Finding the pressure at which Pt (fcc) reaches a target density of states near the Fermi level

At what pressure is the density of states near the Fermi level of Pt (fcc) 1.734 states/eV per atom, to within 0.004 states/eV per atom? We find out with PBE calculations in Elk 10.4.9. A prior relaxation with PBEsol supplies the structures used here. Runs are possible only at 0, 2.5, 5 and 10 GPa.

Starting at 0 GPa, the calculation returns 1.778 states/eV per atom.

The opening run takes an extreme setting. Its value comes out too high, so only the settings on one side stay in play. Next is 2.5 GPa, which gives 1.756 states/eV per atom.

The linear estimate from the last two runs is about 5.0 GPa. We run at 5 GPa, the closest available setting, and get 1.736 states/eV per atom.

The value falls within the tolerance. No further run is needed.